This part of the work searches over share of Ba replaced by Sr for BaO (rock salt) until its band gap matches 2.96 eV to within 0.07 eV, using r2SCAN calculations in the unnamed plane-wave code. Runs are only possible at 0, 25, 50, 75 and 100 %.

The first run, at 0 %, gives 2.38 eV. A value that is too low from the very end of the range narrows things down to one side. Our next run therefore used 50 %, and it returned 2.62 eV.

The last step helped but did not reach the target, so we continued to 75 %. The result is 2.93 eV. With that inside the tolerance, we can stop. The search used three runs altogether.